Aim: the biaxial strain in the (001) plane that brings the mean nearest-neighbour distance of Al2GaInAs3P (Pm) to 2.456 Å, within 0.001 Å. Method: MS2 in GPAW. The set of settings I can compute is fixed to 0, +0.5, +1 and +1.5 %, and no other setting can be checked.

My first calculation is at +0.5 %, with a result of 2.449 Å. So far the value is too low. It is known that stretching a crystal usually moves its atoms apart. I therefore choose +1 % as the next setting and obtain 2.452 Å. I estimate the target at about +1.67 % with a straight line through the previous two runs. Running at +1.5 %, the nearest setting, I obtain 2.456 Å. The result lies within the tolerance. I end the search after three runs.

The table below lists all runs described above, in the order in which I made them.

| strain (%) | mean nearest-neighbour distance (Å) |
|---|---|
| 0.5 | 2.449 |
| 1 | 2.452 |
| 1.5 | 2.456 |